Screening crystals that contain gallium for a target formation energy

Among 11 crystals that contain gallium, a crystal with a formation energy of −0.238 eV/atom, within 0.020 eV/atom, was sought. Candidates were calculated one after another using PBEsol in VASP.

Values of mean atomic mass, available in advance for all candidates, are listed here.

```
candidate	structure	mean atomic mass (u)
AlGa4As4P	Imm2	63.65
Ga5As2P3	Imm2	59.14
GaIn5As3P3	P3m1	80.13
ZnGa2Se4	I-4	74.39
Ga4Te5Se	P1	99.59
YGa2In3N6	Amm2	54.74
Al3Ga2InP2N4	Cm	37.77
GaIn3O6	R32	51.02
GaIn3P4	Cm	67.26
GaInSbN	Pm	80.08
LaGaTe2H2	Pmm2	77.64
```

For crystals that contain gallium, earlier results indicated that formation energy mostly rose with mean atomic mass, with a higher mean atomic mass giving a higher formation energy. Candidates were chosen accordingly.

The first calculation, for GaInSbN, gave 0.058 eV/atom. The value was too high. The search moved to a lower mean atomic mass with GaIn3P4 (67.26 u), which gave −0.238 eV/atom. This crystal was accepted as the one sought, which ended the search.